The task is to bring the minimum optical phonon frequency of Si (C2/m) to 67 cm⁻¹, within 1 cm⁻¹, by changing the biaxial strain in the (001) plane. Each run is a PBEsol calculation in the unnamed code. Only a fixed set of settings can be used. These are -0.8, 0, +0.8 and +1.6 %.

At 0 %, the first run gives 72 cm⁻¹.

This is too high. One run does not show which way to go, so we try +0.8 %. It gives 76 cm⁻¹.

We draw a straight line through the last two results. It meets the target near -1.00 %. We run at -0.8 %, the closest setting, and get 67 cm⁻¹.

That is within the tolerance, so the search stops here.

The next table gives every run from this text, from first to last.

| strain (%) | min. optical phonon at Γ (cm⁻¹) |
|---|---|
| 0 | 72 |
| 0.8 | 76 |
| -0.8 | 67 |